## Which of the crystals of three elements has the wanted transverse speed of sound

Target: a transverse speed of sound of 4.08 km/s, give or take 0.10 km/s. Candidates: 11 crystals of three elements. Method: r2SCAN in the unnamed code, one crystal per run. The table lists the mean nearest-neighbour distance of every candidate, taken from earlier calculations.

| candidate | structure | mean nearest-neighbour distance (Å) |
|---|---|---|
| Y2InN3 | P-3m1 | 2.3978 |
| Y3AlN4 | R-3m | 2.3342 |
| SrNbO3 | cubic perovskite | 2.1862 |
| HgCdTe2 | Cm | 2.8393 |
| Al2RhIr | P3m1 | 2.4895 |
| TiInN2 | P4/mmm | 2.2136 |
| Ga3AlN4 | R-3m | 2.0790 |
| Al2NiPt5 | I4/mmm | 2.7042 |
| Sc2AlRu | P4/mmm | 2.8422 |
| Al2CuAu | P3m1 | 2.6071 |
| Cs3RbH4 | Pm-3m | 3.1521 |

In earlier results for crystals of three elements, mean nearest-neighbour distance and transverse speed of sound mostly move in opposite directions: a larger mean nearest-neighbour distance, a lower transverse speed of sound. That tells us where to look.

1. Sc2AlRu first. Its transverse speed of sound is 3.57 km/s.
2. Since that is too low, we pick a crystal with a smaller mean nearest-neighbour distance, namely Al2NiPt5 at 2.7042 Å. It gives 2.61 km/s.
3. The result for Al2NiPt5 moved away from the target, against the rule of thumb. So the mean nearest-neighbour distance is not all that counts. The search goes on. Since that is too low, we pick a crystal with a smaller mean nearest-neighbour distance, namely Y3AlN4 at 2.3342 Å. It gives 4.12 km/s.

That fits, so the search stops with this crystal after three runs.